## Finding the pressure that gives Pt2SiGe (P4/mmm) a target mean nearest-neighbour distance

The aim is to find the pressure at which Pt2SiGe (P4/mmm) has a mean nearest-neighbour distance of 2.6106 Å (tolerance 0.0010 Å). Calculations were run with r2SCAN in VASP. The available settings are limited to 0, 2, 4 and 8 GPa.

Run 1 is at 0 GPa and gives 2.6336 Å.

The value so far is too high. Since pressure usually brings the atoms closer together, the next run used 2 GPa, which gave 2.6297 Å.

Moving further in the same direction, to 8 GPa, gives 2.6100 Å.

This is within the tolerance of the target, so the search ends here.

The table below lists every run described above, in the order in which they were carried out.

```
pressure (GPa),mean nearest-neighbour distance (Å)
0,2.6336
2,2.6297
8,2.6100
```